Locating a desired density among crystals of space group R-3m that contain zinc

To find a crystal among 15 crystals of space group R-3m that contain zinc with a density of 6.190 g/cm³ to within 0.300 g/cm³, sequential PBE calculations were carried out in VASP 6.6.1.

The following table contains the mean atomic mass of all candidates, which was known in advance.

```
candidate   mean atomic mass (u)
Zn6AlSb                    67.63
K4ZnAs2                    53.09
Zn4GaHgOs2                114.04
Zn4GaAgOs2                102.45
ZnCoO2                     39.08
TiZn                       56.62
La2Zn17                    73.12
ZnCdTe2                   108.25
ZnAg                       86.62
ZnHgS2                     82.52
Zr2TiZn                    73.92
ZnSiN2                     30.37
Zn4GaInOs2                103.32
Mg4ZnO5                    24.26
Zn2PBr                     60.41
```

Among crystals of space group R-3m that contain zinc, a higher mean atomic mass had mostly gone with a higher density in earlier results, and this was used to select the next candidate. For ZnAg, calculated first, the density came out as 8.768 g/cm³. The result exceeded the target, so a candidate with a lower mean atomic mass was calculated next. For TiZn, with 56.62 u, the result was 5.877 g/cm³. From a straight line through the two latest results, the target was expected near a mean atomic mass of 59.87 u. We therefore calculated Zn2PBr, with 60.41 u, and obtained 5.087 g/cm³. Against the expected tendency, Zn2PBr gave a value further from the target. The mean atomic mass was therefore not the only factor, and the search went on. As the result was too low, La2Zn17 followed, with a higher mean atomic mass of 73.12 u. It gave 7.187 g/cm³. Drawing a straight line through the last two results gave an estimated mean atomic mass of about 67.09 u. The closest remaining candidate was Zn6AlSb, with 67.63 u, which gave 6.167 g/cm³. This value fell within the tolerance, so the crystal was accepted and the search was concluded.